Among 11 crystals that contain lithium, find one with a band gap of 3.9 eV (tolerance 0.1 eV). Calculations: LDA in GPAW, one candidate per run. All structures had been relaxed with HSE06 before these runs. Known mean atomic mass of each candidate:

```
candidate,mean atomic mass (u)
Li8GeSnO8 (Amm2),21
Li8ZrSnO8 (Amm2),22
Li9BiSb2 (Immm),43
Ba2SrCaLi4Bi4 (C2/m),106
LiTaO3 (R3c),47
Li2O (antifluorite),10
Li8SnPbO8 (Amm2),28
Li8TiSnO8 (Amm2),19
Li2CO3 (P6_3/mcm),12
Li2InBS4 (I-4),33
LiInCd2Se4 (I-42m),83
```

Earlier results for crystals that contain lithium show that a higher mean atomic mass mostly goes with a smaller band gap, which guides the choice here.

First up: Li8SnPbO8, giving 2.0 eV. As the value fell short of the target, Li2O, whose mean atomic mass is lower at 10 u, was calculated next and gave 4.9 eV. A straight line through the last two results puts the target at a mean atomic mass of about 16 u. Closest among those left is Li8TiSnO8 (19 u), which gives 3.5 eV. Joining the last two results by a straight line, the target falls at a mean atomic mass of about 16 u. Next is Li2CO3, at 12 u: 3.7 eV. Short answer: no hit. If the results so far and the search rule hold, the wanted crystal should have its mean atomic mass between 10 u and 12 u, and the untried candidates all lie outside that range. Closest result: Li2CO3 with 3.7 eV.